To find a crystal among 9 crystals of space group P4/mmm whose volume per atom equals 13.56 Å³ within 0.30 Å³, we calculated the volume per atom candidate by candidate using PBE in VASP.

As a guide to the search, the table below lists the mean atomic mass of each candidate, which is already known.

```
candidate	mean atomic mass (u)
LiTlBr2	92.78
LiHf2BiO6	66.89
FeAgPt2	138.47
AgRh	105.39
LaBi2ClO4	82.04
TaCo2Ru	99.97
La3Al2RuO9	47.72
Al4Ni15Sb	55.50
Mn4FeNi5	56.91
```

Since earlier results for crystals of space group P4/mmm show that a larger volume per atom is mostly found where the mean atomic mass is higher, the search was directed accordingly.

The first candidate, LiTlBr2, gives a volume per atom of 27.71 Å³. The value exceeds the target, and we therefore selected La3Al2RuO9, whose mean atomic mass of 47.72 u is lower. Its calculation gives 11.59 Å³. A straight line through the last two results puts the target at a mean atomic mass of about 53.23 u. Of the candidates left, Al4Ni15Sb comes nearest, with 55.50 u. It gives 11.57 Å³. Contrary to the rule of thumb, the result for Al4Ni15Sb moved away from the target, indicating that the mean atomic mass is not the sole factor, and the search continued with the remaining candidates. As the value lies below the target, the search continued with LiHf2BiO6, which has a higher mean atomic mass of 66.89 u and gives 13.73 Å³. This crystal is therefore the one sought, and the search ended after four runs.